To find the thickness of a film with (110) faces at which the mean nearest-neighbour distance of YScN2 (P4/mmm) is 2.2785 Å, within 0.0010 Å, I ran a series of calculations with PBE in Quantum ESPRESSO 7.5. Runs are possible only at 7.1, 11.8, 16.5 and 21.3 Å, so that is the set of settings to choose from.

The first setting was 16.5 Å, with a result of 2.2936 Å. It was too high, and without a second point I had no idea which way to go, so I ran 7.1 Å as well, giving 2.2731 Å.

With the target somewhere between the results at 7.1 Å and 16.5 Å, I chose 11.8 Å, between the two, and obtained 2.2787 Å. Since this lies within the tolerance, the search was complete after three runs.